PBE calculations in Quantum ESPRESSO are used to find the thickness of a film with (11-20) faces at which VB2 (P6/mmm) has a work function of 5.314 eV, to within 0.009 eV. The available settings are 4.5, 6, 7.5 and 9 Å, and no runs can be made at other values.

Initial setting 7.5 Å gives 5.196 eV. The value is below the target, and the direction is not yet known. Second run at 6 Å gives 5.314 eV. This meets the target within the tolerance, and no further runs are needed.